### Finding a crystal with a target maximum zone-centre phonon frequency without LO shift among crystals of space group R32 that contain oxygen

We search 10 crystals of space group R32 that contain oxygen for a maximum zone-centre phonon frequency without LO shift of 764.7 cm⁻¹, within 7.0 cm⁻¹, and calculate the maximum zone-centre phonon frequency without LO shift for one candidate at a time with r2SCAN in the unnamed plane-wave code.

From earlier calculations, I already know the volume per atom of every candidate:

```
candidate,volume per atom (Å³)
ScGaO3,10.7
BaHfAl2O6,10.8
YGaO3,12.0
LaIn2BiO6,14.0
KLiTa2O6,12.0
YScO3,13.1
BaTiAl2O6,10.8
CrBiO3,12.8
ZnSnO3,11.4
BaZrAl2O6,10.8
```

Among crystals of space group R32 that contain oxygen, a larger volume per atom mostly goes with a lower maximum zone-centre phonon frequency without LO shift, according to earlier results. This guides which candidate I pick next.

1. We begin the search with ZnSnO3. Its maximum zone-centre phonon frequency without LO shift comes out as 674.5 cm⁻¹.
2. With the result below the target, we turn to a smaller volume per atom. The candidate BaHfAl2O6 has a volume per atom of 10.8 Å³ and gives 763.5 cm⁻¹.

The result falls within the tolerance, so this is the crystal the search is after.